# Matching a required volume per atom within crystals that contain cadmium

The search covers 10 crystals that contain cadmium, and ends when a candidate with a volume per atom of 10.859 Å³, within 0.600 Å³, is found. Each PET-OMAD-S calculation is done in UPET 0.3.1. The mean atomic mass of each candidate is already known and is listed below.

| candidate | mean atomic mass (u) |
|---|---|
| Mg2CdO3 (I4/mmm) | 34.8 |
| CdSiAsP (I2_12_12_1) | 61.6 |
| Zn3CdS4 (P-43m) | 54.6 |
| Zn3CdTe2Se2 (Cmm2) | 90.2 |
| ZnCd2HgTe4 (P-4m2) | 125.1 |
| Li4Ga2CdPd (R3m) | 48.3 |
| Cd4TeSeS2 (Pmmm) | 90.0 |
| ZnCdPt2 (P4/mmm) | 142.0 |
| Cd2Hg2TeSe2S (Pm) | 118.0 |
| MgZnCd4Te4Se2 (P3m1) | 100.6 |

In earlier results for crystals that contain cadmium, those with a higher mean atomic mass have mostly had a larger volume per atom. This trend, which holds for crystals that contain cadmium, is used to guide the choice.

The first candidate is Li4Ga2CdPd, with a volume per atom of 14.789 Å³. The value is above the target. The next candidate has a lower mean atomic mass: Mg2CdO3, at 34.8 u, which gives 10.864 Å³. With this result the crystal sought has been found, and the search ends.